We look for the biaxial strain in the (111) plane at which the density of LaRu4P12 (Im-3) reaches 6.040 g/cm³, within 0.010 g/cm³, and answer this with PBEsol calculations in VASP 6.6.1. At present the workflow accepts just the settings -2.4, -1.6, -0.8 and 0 %.

We begin with a run at 0 %, which gives 5.871 g/cm³.
The current value is too low, and stretching a crystal usually lowers its density. The next run therefore uses −1.6 % and returns 5.998 g/cm³.
A straight line through the last two runs reaches the target at about −2.13 %. The nearest available setting is −2.4 %, and it gives 6.063 g/cm³.
The target of 6.040 g/cm³ lies between the results for −2.4 % and −1.6 %, two neighbouring settings, but neither result falls within the tolerance. The closest is −2.4 %, with 6.063 g/cm³. A straight line between the two results reaches the target at about −2.12 %.